### Finding the biaxial strain in the (11-20) plane at which MgZn2CdO4 (R3m) reaches a target volume per atom

To find the biaxial strain in the (11-20) plane that gives MgZn2CdO4 (R3m) a volume per atom of 13.20 Å³ (within 0.03 Å³), I ran a series of PBEsol calculations in VASP 6.6.1. The set of settings is fixed at 0, +1, +2 and +3 %, and runs outside that set are not possible.

The first run, at +1 %, gives 12.98 Å³.

Here it helps to recall that stretching a crystal usually gives it more volume. The value is currently too low, so the next run uses +2 % and gives 13.11 Å³.

Drawing a straight line through the last two points puts the target near +2.7 %. I used +3 %, the closest available setting, and got 13.26 Å³.

Between the neighbouring settings +2 % and +3 % the result passes through 13.20 Å³, but neither run lands within tolerance, so no setting qualifies. The nearest is +3 %, giving 13.26 Å³. A linear estimate between the two places the target near +2.6 %.